**Finding the biaxial strain in the (0001) plane that gives AlTlSeS (R3m) a chosen volume per atom**

The question here is which biaxial strain in the (0001) plane brings the volume per atom of AlTlSeS (R3m) to 22.84 Å³ within 0.03 Å³. It is answered with r2SCAN calculations in VASP. At settings other than 0, +0.75, +1.5 and +2.25 %, no runs could be done.

The search begins at 0 %, and the result there is 22.38 Å³. Up to this point the value was too low. It is known that stretching a crystal usually gives it more volume, so the search moved to +1.5 % and obtained 22.84 Å³. The difference from the target is within the tolerance, and the search was complete after two runs.